Which of 13 crystals of three elements has a band gap of 1.224 eV, within 0.200 eV? The band gap is calculated with SCAN in VASP, one candidate at a time. All structures were first relaxed with PBEsol. Only then were the listed properties calculated, with a different method.

The table below lists each candidate with its mean atomic mass, which is known in advance.

| candidate | structure | mean atomic mass (u) |
|---|---|---|
| MnCoGe | P6_3/mmc | 62.2 |
| NaInO2 | R-3m | 42.5 |
| SrHfO3 | Amm2 | 62.8 |
| SrZn2As2 | P4/nmm | 73.6 |
| CoNi5O6 | P-3m1 | 37.4 |
| Co2PdB | Pnma | 58.8 |
| Ni2HgSn | P-6m2 | 109.2 |
| LaPt2Si | R-3m | 139.3 |
| Na3Li3P2 | Pmmm | 19.0 |
| ZrSi2O6 | C2 | 27.0 |
| In2AsP | P3m1 | 83.9 |
| Ag3AsS3 | R3c | 70.7 |
| ZnSnTe2 | I4/mcm | 109.8 |

Within crystals of three elements, the band gap has mostly been smaller where the mean atomic mass is higher, according to earlier results. This rule, limited to crystals of three elements, steers the choice of candidates.

The first candidate is Ni2HgSn, with a band gap of 0.000 eV.

That is too low, so the next candidate has a lower mean atomic mass: In2AsP, with 83.9 u. It gives 0.426 eV.

A linear estimate from the last two results places the target near a mean atomic mass of 36.5 u. The closest remaining candidate is CoNi5O6, at 37.4 u. It gives 1.062 eV.

With this result the search is complete, and this is the crystal that was looked for.